**On the share of Si replaced by Ge required for a given lattice parameter a of SiO2 (rutile)**

The question considered here is which share of Si replaced by Ge gives SiO2 (rutile) a lattice parameter a of 4.38 Å, to within 0.01 Å. It is answered with LDA calculations carried out in VASP. The set of settings at which calculations were possible is limited to 0, 25, 50, 75 and 100 %.

The search begins at 0 %, where the value obtained is 4.16 Å. A value that is too low at an extreme setting leaves only one direction open. Accordingly, 50 % was examined next, and it gave 4.27 Å. Since the last step fell short, the next run proceeds further in the same direction, to 75 %. It gives 4.33 Å. Drawing a straight line through the two most recent results suggests about 96 %. The run is therefore made at 100 %, the nearest available setting, and yields 4.38 Å. The result is therefore within the tolerance, and the search concludes.

A summary of all runs, in the sequence in which they were made, is provided below.

```
share replaced (%)  a (Å)
0                    4.16
50                   4.27
75                   4.33
100                  4.38
```